The task is to determine the biaxial strain in the (001) plane that brings the strain normal to the plane of LaScAl2O6 (Imm2) to 0.94 %, allowing a deviation of 0.10 %. Each run is a PBEsol calculation in VASP. Consider only -1.6, -0.8, +0.8 and +1.6 %, since runs at any other setting are not possible here.

Start with +0.8 %. The result is -0.49 %. The current result is too low. It is known that a crystal that is stretched in a plane usually gets thinner across it. The search therefore moves to -0.8 %, which gives 0.50 %.

A linear estimate based on the last two runs gives about -1.51 %. At -1.6 %, the nearest available setting, the result is 1.01 %. The result is within the tolerance of the target value, so no further run is needed. The search took three runs.

For reference, every run is collected in the following table, in order of execution.

| strain (%) | normal strain (%) |
|---|---|
| 0.8 | -0.49 |
| -0.8 | 0.50 |
| -1.6 | 1.01 |